**A target estimated Vickers hardness among crystals that contain carbon**

Here we search among 12 crystals that contain carbon for one with an estimated Vickers hardness of 9.0 GPa, within 0.8 GPa. Each candidate is calculated in turn with PET-OMAD-S in UPET.

The table below gives the formation energy for each candidate, as obtained in earlier calculations.

```json
[
  {"candidate": "GeSn4C3 (P-43m)", "formation energy (eV/atom)": 0.76},
  {"candidate": "GeSn3C2 (I-4m2)", "formation energy (eV/atom)": 0.67},
  {"candidate": "Si8SnC3 (Cm)", "formation energy (eV/atom)": 0.14},
  {"candidate": "Ge5C3 (P-43m)", "formation energy (eV/atom)": 0.56},
  {"candidate": "Si3GeC2 (C222)", "formation energy (eV/atom)": 0.18},
  {"candidate": "Si4Ge5Sn2C (Cm)", "formation energy (eV/atom)": 0.16},
  {"candidate": "Si7SnC8 (R3m)", "formation energy (eV/atom)": -0.07},
  {"candidate": "Si8Ge2SnC (C2)", "formation energy (eV/atom)": 0.15},
  {"candidate": "Si4GeSnC4 (Cm)", "formation energy (eV/atom)": 0.16},
  {"candidate": "SiC (wurtzite)", "formation energy (eV/atom)": -0.27},
  {"candidate": "Si2SnC (Pmm2)", "formation energy (eV/atom)": 0.44},
  {"candidate": "Si7GeC8 (P3m1)", "formation energy (eV/atom)": -0.18}
]
```

Earlier results for crystals that contain carbon show that those with a higher formation energy mostly have a lower estimated Vickers hardness, and we use this to guide the choice. We start with Si4Ge5Sn2C, which gives 6.2 GPa. The value is too low. Si8SnC3 has a lower formation energy, namely 0.14 eV/atom, so it comes next, giving 11.7 GPa. That is too high, so next comes a crystal with a higher formation energy: Si8Ge2SnC, whose formation energy is 0.15 eV/atom. It gives 7.3 GPa. The results so far and the rule that guided the search indicate that the crystal we are after should have a formation energy between 0.14 eV/atom and 0.15 eV/atom. None of the untried candidates falls in that range, so the search ends here without a match. The closest result was that of Si8Ge2SnC, at 7.3 GPa.